Target: density of 4.99 g/cm³ for CaNb2O6 (P4_2/mnm), within 0.01 g/cm³. Setting to vary: biaxial strain in the (001) plane. Calculations with PET-OMAD-S in UPET. We can compute at -3.6, -2.4, -1.2 and 0 % and at no other settings.

Started at 0 %. Result: 4.75 g/cm³. So far the value is too low. We know that stretching a crystal usually lowers its density. That points to −1.2 %, which gives 4.83 g/cm³. By a straight line through the last two points, the target lies at about −3.6 %. The run at −3.6 %, the closest setting available, gives 4.99 g/cm³. That is within the tolerance. We stop here.